In this exercise, we look for the pressure at which Li2AuSn (F-43m) has a volume per atom of 16.60 Å³, to within 0.07 Å³. The calculations use optB88-vdW in SIESTA 5.4.2. The available runs cover 0, 1.5, 3, 4.5 and 6 GPa, and no other settings.

The calculation at 1.5 GPa comes out at 17.29 Å³.
The current value is too high. We know that pressure lowers the volume per atom. That points to 4.5 GPa as the next setting, and it gives 16.61 Å³.
We are within the tolerance now, so the search stops here after two runs.